### Tuning the volume per atom of Si2Ge7Sn (R3m) by biaxial strain in the (0001) plane

At what biaxial strain in the (0001) plane would the volume per atom of Si2Ge7Sn (R3m) reach 24.9 Å³, within 0.1 Å³? Calculations with PET-OMat-S in UPET 0.3.1 were used to find out. Only a fixed set of settings was available for the simulations: 0, +0.75, +1.5 and +2.25 %.

The first run, at 0 %, gave 24.3 Å³.

With the current value too low, the search drew on a basic fact: stretching a crystal usually gives it more volume. Following it, the next run was made at +0.75 % and gave 24.6 Å³.

According to a linear estimate from the last two points, the target lay at about +1.50 %. The run at +1.5 %, the nearest setting, gave 24.9 Å³.

This result fell within the tolerance, so no further runs were needed. In all, the search took three runs.